Which of the crystals that contain aluminium has the wanted transverse speed of sound?

Which of 10 crystals that contain aluminium has a transverse speed of sound of 2.508 km/s, within 0.100 km/s? The transverse speed of sound is calculated with PBEsol in the unnamed code, one candidate at a time.

The mean atomic mass of each candidate is already known and is listed below:

```
candidate	mean atomic mass (u)
LaYAl2O6 (P4/mmm)	38
Al2In2SbAs3 (Amm2)	79
AlGa3Bi3P (Pmm2)	112
Al5CuRuW (P4/mmm)	60
AlGa2InSb4 (Pmm2)	96
Al2W5Mo (P-4m2)	134
ScAl2 (cubic Laves)	33
Al2SbAs (Pmn2_1)	63
Zn2AlInO5 (P6_3/mmc)	39
Al4SeS3 (Pm)	35
```

In earlier results for crystals that contain aluminium, crystals with a higher mean atomic mass mostly show a lower transverse speed of sound. That is the rule used here to select candidates.

We start with LaYAl2O6. Its transverse speed of sound comes out as 4.819 km/s. The result is too high, so the search moves to a higher mean atomic mass. For AlGa3Bi3P, with 112 u, the value is 1.922 km/s. Drawing a straight line through the last two results gives a mean atomic mass of about 97 u. The closest remaining candidate is AlGa2InSb4, at 96 u, which gives 2.269 km/s. Next, a linear estimate from the last two results gives a mean atomic mass of about 85 u, so Al2In2SbAs3 (79 u) is calculated. It gives 2.449 km/s. Since the result lies within the tolerance, the search is over and this crystal is the one sought.